Which share of N replaced by As gives the wanted density for GaN (wurtzite)

At which share of N replaced by As does the density of GaN (wurtzite) equal 5.86 g/cm³, within 0.04 g/cm³? Calculations with PBEsol in the unnamed plane-wave code settle it. The search is limited to 0, 33.3, 50, 83.3 and 100 %. Runs cannot be made at any other setting.

The opening run uses 33.3 %. It yields 6.03 g/cm³. That is too high. The direction is not yet known. A second run goes at 0 %. It gives 6.11 g/cm³. The last step widened the gap. Reversing to 83.3 % gives 5.51 g/cm³.

The results at 33.3 % and 83.3 % bracket the target. So 50 %, which lies between, is tried next. It gives 5.88 g/cm³. The target is met. The search ends here, after four runs. Interpolation between the runs puts exactly 5.86 g/cm³ at about 51.8 %.

The following table gathers every run from the text. Each appears in the order it was made.

| share replaced (%) | density (g/cm³) |
|---|---|
| 33.3 | 6.03 |
| 0 | 6.11 |
| 83.3 | 5.51 |
| 50 | 5.88 |